To identify which of 10 crystals that contain boron has a maximum zone-centre phonon frequency without LO shift of 456.10 cm⁻¹ within 7.00 cm⁻¹, we compute the maximum zone-centre phonon frequency without LO shift of individual candidates sequentially with MACE-MPA-0 in MACE. For each candidate, the bulk modulus has been determined in earlier calculations. These values are collected below.

| candidate | structure | bulk modulus (GPa) |
|---|---|---|
| In2BP3 | P3m1 | 71 |
| ZrTaB2 | P4/mmm | 223 |
| AlB2Sb2As | P3m1 | 92 |
| Fe3NiB2 | Fmm2 | 224 |
| FeCo2NiB4 | Pm | 264 |
| CoRuB2 | P2_1/m | 323 |
| Ga2InB2P5 | I-4m2 | 87 |
| GaCu2BS4 | I-42m | 89 |
| AlB2 | P6/mmm | 246 |
| Ga2InBSb4 | P3m1 | 52 |

Within crystals that contain boron, a higher bulk modulus has mostly been found together with a higher maximum zone-centre phonon frequency without LO shift in previous results, and this observation informs which candidate is examined next.

1. The search starts with Fe3NiB2, which gives 495.72 cm⁻¹.
2. The value lies above the target. The next candidate, ZrTaB2, has a lower bulk modulus of 223 GPa and gives 580.12 cm⁻¹.
3. Contrary to the rule of thumb, ZrTaB2 moved the result away from the target. Evidently the bulk modulus does not account for everything, and the search goes on. With the result too high, Ga2InBSb4 is selected for its lower bulk modulus (52 GPa). Its calculated value is 459.85 cm⁻¹.

With this result, the desired crystal has been found after three runs in total.